Density of Co3NiSi8 (Cmmm) as a function of biaxial strain in the (001) plane

At which biaxial strain in the (001) plane does the density of Co3NiSi8 (Cmmm) reach 5.07 g/cm³, within 0.01 g/cm³? Calculations with r2SCAN in GPAW are used to find out. The available settings are limited to -2.4, -1.6, -0.8 and 0 %.

The search opens with a run at 0 %. The result is 5.02 g/cm³. -1.6 % comes next, because the value is too low and stretching a crystal usually lowers its density. This run gives 5.12 g/cm³. The last two runs, joined by a straight line, suggest about -0.80 %. At -0.8 %, the nearest setting on offer, the result is 5.07 g/cm³. That falls within tolerance, which finishes the search in three runs.